## In2S3 (Cc): share of S replaced by Se required for a target mean nearest-neighbour distance

Runs with PET-MAD-S 1.6 in UPET 0.3.1 are used to locate the share of S replaced by Se at which the mean nearest-neighbour distance of In2S3 (Cc) equals 2.493 Å, within 0.006 Å. The calculations can be done at 0, 33.3, 66.7, 83.3 and 100 % and at no other settings.

Run 1, at 83.3 %, gives 2.557 Å.

Result too high, direction unknown from one point. Run at 100 % gives 2.587 Å.

From a linear estimate through the last two points, the target lies at about 48 %. The nearest setting available is 33.3 %, which gives 2.492 Å.

The target was 2.493 Å, and this result is within tolerance. Done.

Each of the runs above appears in the following table, earliest first.

```
share replaced (%),mean nearest-neighbour distance (Å)
83.3,2.557
100,2.587
33.3,2.492
```